### Screening films with (010) faces that contain ruthenium for a given density of states near the Fermi level

Which of 11 films with (010) faces that contain ruthenium has a density of states near the Fermi level of 0.423 states/eV per atom, within 0.030 states/eV per atom? Candidates are calculated one at a time with r2SCAN in the unnamed code.

For each candidate, the mean nearest-neighbour distance is already known from earlier calculations and is shown in the table.

```
candidate          crystal structure                     film  mean nearest-neighbour distance (Å)
LuRuB4(010)                     Pbam                    5.7 Å                                 1.91
TaNb2VRu4(010)                     –   12 Å, V at the surface                                 2.57
Al3CoRhRu(010)                  Amm2                   10.3 Å                                 2.50
PtRu2(010)                      Immm                    5.7 Å                                 2.62
Zr3PtRuW2Si2(010)                  –  12 Å, Pt at the surface                                 2.59
TaNb3Ru4(010)                      –  12 Å, Nb at the surface                                 2.63
TiRuO4(010)                     Cmmm                   13.2 Å                                 1.91
TiTaNb2Ru4(010)                    –  12 Å, Ti at the surface                                 2.62
TiAl5Ru6(010)                   Cmmm                   19.0 Å                                 2.57
Zr3TiRuW2Si2(010)                  –  12 Å, Ti at the surface                                 2.57
CoNi2RuSi4(010)                    –  12 Å, Ru at the surface                                 2.26
```

Among films with (010) faces that contain ruthenium, a larger mean nearest-neighbour distance has mostly gone together with a higher density of states near the Fermi level in earlier results, and the choice was made accordingly.

1. TiTaNb2Ru4(010) is calculated first. Its density of states near the Fermi level is 0.976 states/eV per atom.
2. The result is too high, so a crystal with a smaller mean nearest-neighbour distance is chosen next: CoNi2RuSi4(010), with 2.26 Å. It gives 0.338 states/eV per atom.
3. Since the value is too low, the next candidate should have a larger mean nearest-neighbour distance. TaNb2VRu4(010) (2.57 Å) is chosen and gives 0.800 states/eV per atom.
4. The value exceeds the target. Next is Al3CoRhRu(010), whose mean nearest-neighbour distance is smaller, at 2.50 Å. The result is 0.404 states/eV per atom.

The search ends here, as this crystal fits the target. In total, four runs were made.